# Computational screening of crystals of three elements by minimum direct gap

One at a time, 10 crystals of three elements are calculated with PBE+U in VASP until one gives a minimum direct gap of 3.920 eV within 0.080 eV. Before the present calculations, each structure was relaxed with PBE. Known values of mean atomic mass for all candidates are given in the following table.

| candidate | mean atomic mass (u) |
|---|---|
| CaTiO3 (I4/mcm) | 27.2 |
| Ta3NbO10 (Pmm2) | 56.8 |
| Mg3Zn2O5 (R-3m) | 28.4 |
| SrHfO3 (cubic perovskite) | 62.8 |
| Zn2As2O7 (C2/m) | 35.7 |
| Hf2Ti3O10 (R-3m) | 44.0 |
| KFeTe2 (C2/c) | 87.5 |
| TiSi2O6 (C2) | 22.2 |
| ZnGeN2 (Pna2_1) | 41.5 |
| NiCO3 (R-3c) | 23.7 |

Earlier results for crystals of three elements indicate that those with a higher mean atomic mass mostly have a smaller minimum direct gap, which is used to guide the search.

First in line is KFeTe2, with a minimum direct gap of 0.615 eV.

Since the value is too low, Mg3Zn2O5 is tried next, having a lower mean atomic mass of 28.4 u. It yields 2.849 eV.

A lower mean atomic mass is needed, and TiSi2O6 (22.2 u) is calculated next, returning 4.518 eV.

Linear estimation from the latest pair suggests a mean atomic mass near 24.4 u, so NiCO3 (23.7 u) is next, yielding 3.965 eV.

This crystal is the one sought, and the search ends after four runs.